This search aims to find the biaxial strain in the (001) plane at which Li6MnCoN4 (I222) attains a mean nearest-neighbour distance of 1.988 Å, to within 0.001 Å, using PET-OMat-S calculations in UPET. Because the runs could be performed only at -1.5, -0.75, 0, +0.75 and +1.5 %, the search for the wanted value is restricted to these settings.

A first calculation at 0 % gives 1.994 Å. The value so far was too high. Because stretching a crystal usually moves its atoms apart, the next run used −0.75 %, which gave 1.988 Å. The result falls within the tolerance, which ends the search after two runs.